# A search among crystals that contain cobalt for a crystal with a given density of states near the Fermi level

This search looks among 15 crystals that contain cobalt for one whose density of states near the Fermi level is 1.016 states/eV per atom within 0.040 states/eV per atom, calculating candidates one by one with PBE in SIESTA. Before these calculations, the structures had been relaxed with LDA. The mean atomic mass is already known for every candidate and is listed in the table below.

<table>
<tr><th>candidate</th><th>structure</th><th>mean atomic mass (u)</th></tr>
<tr><td>La2Co3AuSi4</td><td>P-4m2</td><td>76.4</td></tr>
<tr><td>NbCo6Mo</td><td>P4/mmm</td><td>67.8</td></tr>
<tr><td>Co3Ni3Pt2</td><td>P-4m2</td><td>92.9</td></tr>
<tr><td>AlCo6W</td><td>P4/mmm</td><td>70.6</td></tr>
<tr><td>Al3CoAu</td><td>P3m1</td><td>67.4</td></tr>
<tr><td>Mn2FeCo</td><td>Pmmm</td><td>56.2</td></tr>
<tr><td>Co5NiPd2</td><td>P3m1</td><td>70.8</td></tr>
<tr><td>CoNiSi4</td><td>R-3m</td><td>38.3</td></tr>
<tr><td>CoNiC2</td><td>P4/mmm</td><td>35.4</td></tr>
<tr><td>Al6CoCuMo</td><td>I4mm</td><td>42.3</td></tr>
<tr><td>Fe3CoNiPt</td><td>P4mm</td><td>80.0</td></tr>
<tr><td>InTlCo4</td><td>P-6m2</td><td>92.5</td></tr>
<tr><td>CoNiGe2</td><td>Pmc2_1</td><td>65.7</td></tr>
<tr><td>FeCoNiPt</td><td>P4mm</td><td>92.1</td></tr>
<tr><td>InCoCu</td><td>P3m1</td><td>79.1</td></tr>
</table>

Earlier results for crystals that contain cobalt show that those with a higher mean atomic mass mostly have a higher density of states near the Fermi level, and this guided the choice of candidates.

The first calculation, for Al3CoAu, yields 0.230 states/eV per atom. The result is below the target, so Co3Ni3Pt2, with a higher mean atomic mass of 92.9 u, is calculated next and gives 1.202 states/eV per atom. A straight line through the last two results puts the target at a mean atomic mass of about 88.0 u. Of the remaining candidates, FeCoNiPt comes closest (92.1 u), and it gives 1.018 states/eV per atom. This crystal therefore meets the target of 1.016 states/eV per atom, which completes the search after three runs.